Search over isotropic strain for a target shortest interatomic distance of HfO2 (fluorite)

Target: a shortest interatomic distance of 2.188 Å (tolerance 0.006 Å) for HfO2 (fluorite), to be reached by adjusting the isotropic strain. Method r2SCAN, code unnamed. The available settings are -1.98, -1.37, -0.69, 0, +0.81 and +5.35 %, and runs at any other setting are not possible.

Starting at -0.69 % gives 2.175 Å.

The result so far is too low, and stretching the lattice lengthens the bonds. This points to 0 %. Result: 2.191 Å. That meets the target of 2.188 Å. Search complete.